**InAgO2 (R-3m): the pressure required for a specified volume per atom**

Calculations with PET-OMAD-S in UPET were used to establish the pressure at which InAgO2 (R-3m) attained a volume per atom of 13.914 Å³, with a tolerance of 0.090 Å³. The grid of settings comprised 0, 5, 10 and 20 GPa only.

At 10 GPa, the initial calculation yielded 13.628 Å³. Because pressure lowers the volume per atom, and the result up to that point was too low, 5 GPa was chosen next. It gave 14.103 Å³. No setting met the tolerance. The target of 13.914 Å³ lay between the results for 5 GPa and 10 GPa, which are neighbouring settings, but neither result was close enough. The closer one was 5 GPa, with 14.103 Å³. Linear interpolation between the two results placed the target at about 7.0 GPa.